Goal: a minimum direct gap of 1.97 eV, within 0.10 eV, among 8 crystals that contain oxygen. The minimum direct gap comes from PBE+D3 calculations in Quantum ESPRESSO, one candidate at a time. The crystal structures had been relaxed with PBE+D3(BJ) before these calculations. For all candidates the mean atomic mass is known in advance:

| candidate | mean atomic mass (u) |
|---|---|
| SeO2 (Pmc2_1) | 37.0 |
| Bi2TeSeO (R3m) | 128.1 |
| CdSnO2 (P4mm) | 65.8 |
| SO2 (Pmc2_1) | 21.4 |
| LaIO (P4/nmm) | 93.9 |
| Sb2CO5 (Imm2) | 41.9 |
| HgSiO3 (C2/m) | 55.3 |
| MgSnO2 (P4mm) | 43.8 |

Among crystals that contain oxygen, the mean atomic mass and the minimum direct gap have mostly moved in opposite directions in earlier results: where the mean atomic mass is higher, the minimum direct gap is usually smaller. The search uses this as a guide.

I start with HgSiO3, which gives 0.68 eV. Too low, so I pick SO2, whose mean atomic mass is lower at 21.4 u. Its result is 4.20 eV. A straight line through the last two results puts the target at a mean atomic mass of about 42.9 u. Of those left, MgSnO2 comes nearest (43.8 u). It gives 1.95 eV. So this is the crystal that fits the target of 1.97 eV. The search ends after three runs.